The question is which of 12 crystals that contain zinc has a minimum direct gap of 2.966 eV, within 0.100 eV. It is answered by calculating the minimum direct gap of the candidates one by one, with PBEsol in FLEUR. For the relaxation of the crystal structures, which was done before these calculations, r2SCAN had been used. The following table lists the mean atomic mass of each candidate, which is already known.

```
candidate           mean atomic mass (u)
ZnAlGaSe4 (I-4)                       68
Mg3Zn2O5 (Immm)                       28
ZnTe (P6_3mc)                         96
ZnF2 (rutile)                         34
Zn3CdO4 (Amm2)                        47
MgZn2CdS4 (P3m1)                      49
Mg5ZnS6 (C2/m)                        32
MgZn3Te2Se2 (P3m1)                    79
ZnO (wurtzite)                        41
Zn3TeS2 (P3m1)                        65
ZnGe2O3 (C2/m)                        43
HfZnGa2N4 (I-42m)                     55
```

Earlier results for crystals that contain zinc show that those with a higher mean atomic mass mostly have a smaller minimum direct gap. This is used to guide the choice of the next candidate. First, ZnAlGaSe4 is calculated, and a value of 1.881 eV is found. This result is too low, so a crystal with a lower mean atomic mass is chosen next: Zn3CdO4, whose mean atomic mass is 47 u. It gives 0.291 eV. The result for Zn3CdO4 has moved away from the target, against the rule of thumb. So mean atomic mass is not all that counts, and the search is continued. A lower mean atomic mass should bring the value up, so Mg3Zn2O5 is chosen, with 28 u. Its result is 2.996 eV. This result lies within the tolerance, and the search among the crystals is stopped here after three runs.